For LuGa5Co (P4/mmm), the aim was to find the strain along [001] under uniaxial stress at which the volume per atom came to 16.773 Å³, to within 0.010 Å³. This was done by calculations with PBE, using VASP 6.6.1. Calculations could be performed at -3, -2, -1 and 0 %, and at these settings alone.

The search began at 0 %, where the value came out at 16.988 Å³. Because stretching a crystal usually gives it more volume, and the value up to this point was too high, −2 % was taken as the next setting. It yielded 16.838 Å³. A straight line through the last two runs reached the target at about −2.9 %. The nearest available setting was −3 %, which gave 16.773 Å³. It fell within the tolerance, so the search stopped at this point.